### Finding the pressure that gives Cs2O (R-3m) the wanted volume per atom

The aim is to find the pressure at which Cs2O (R-3m) has a volume per atom of 31.7 Å³, to within 0.2 Å³. Each run uses r2SCAN in VASP. No setting other than 0, 0.5, 1 and 1.5 GPa is available for a run.

A first calculation at 0 GPa yields 34.4 Å³.

So far the result is too high. It is known that pressure lowers the volume per atom. The search therefore moves to 1 GPa, which gives 31.7 Å³.

This meets the tolerance. The search is complete.